The goal is to find which of 9 crystals that contain aluminium has a minimum direct gap of 4.619 eV, within 0.200 eV. The minimum direct gap is calculated with HSE03 in VASP 6.6.1, one candidate at a time. The structures used here come from an earlier relaxation with PBEsol. The table below shows the known mean atomic mass of each candidate.

```
candidate  structure  mean atomic mass (u)
Al2O3           R-3c                    20
NbAlO4          Pnc2                    31
Al2SbP         P-4m2                    52
BaAlGeH         P3m1                    59
YAl3O6           R-3                    27
GaAlSb2        P-4m2                    85
InAlN2        P4/mmm                    42
SrAlGeH         P3m1                    47
Al2InAs2P       P3m1                    58
```

We use a trend to guide the search. For crystals that contain aluminium, earlier results link a higher mean atomic mass to a smaller minimum direct gap in most cases. The first candidate is InAlN2. Its minimum direct gap comes out as 3.367 eV. The value lies below the target. A crystal with a lower mean atomic mass is therefore next. This is NbAlO4, at 31 u. The result is 4.607 eV. This crystal meets the target. No further candidates need to be checked.